On the biaxial strain in its plane required for a specified maximum zone-centre phonon frequency without LO shift in MgCl2 (single layer)

For MgCl2 (single layer), the biaxial strain in its plane is to be found at which the maximum zone-centre phonon frequency without LO shift equals 403.95 cm⁻¹ within 0.70 cm⁻¹. To this end, a series of calculations is performed in SIESTA with WC. Runs were possible at -0.5, 0, +0.5 and +1 % only, and the discussion below is confined to these settings.

A first run is made at 0 %, yielding 408.62 cm⁻¹. This value is above the target, and a single run does not reveal in which direction the setting should change. A second calculation is therefore made at +1 %, giving 398.88 cm⁻¹. A straight line through the last two results reaches the target at about +0.48 %. The nearest available setting is +0.5 %, which gives 403.74 cm⁻¹. As this value is within the tolerance of the target, the search is concluded, having required three runs in total.